We search among 9 crystals that contain gallium for one with a formation energy of -0.545 eV/atom within 0.070 eV/atom, computing one candidate after the other with PBEsol in SIESTA. The table below lists the volume per atom for each candidate, taken from earlier calculations.

\begin{tabular}{lr}
\hline
candidate & volume per atom (Å³) \\
\hline
GaSb3As4 (R3m) & 30.441 \\
Ga2SbAs2P (Imm2) & 25.774 \\
Y2ScGaN4 (Cm) & 12.643 \\
AlGaO3 (R32) & 9.273 \\
ScAlGa2P4 (I2\_12\_12\_1) & 21.766 \\
GaP (Pa-3) & 18.720 \\
GaInS2 (P4/mmm) & 20.183 \\
Ga2AsN (Cm) & 16.463 \\
GaAs (wurtzite) & 23.184 \\
\hline
\end{tabular}

Among crystals that contain gallium, a larger volume per atom mostly goes with a higher formation energy, according to earlier results. This guides our choice of candidates. A first calculation for GaAs yields -0.314 eV/atom. The value lies above the target, so the next candidate has a smaller volume per atom: ScAlGa2P4 at 21.766 Å³, giving -0.524 eV/atom. This meets the target -0.545 eV/atom, so this crystal is the one we look for. The search ends after two runs.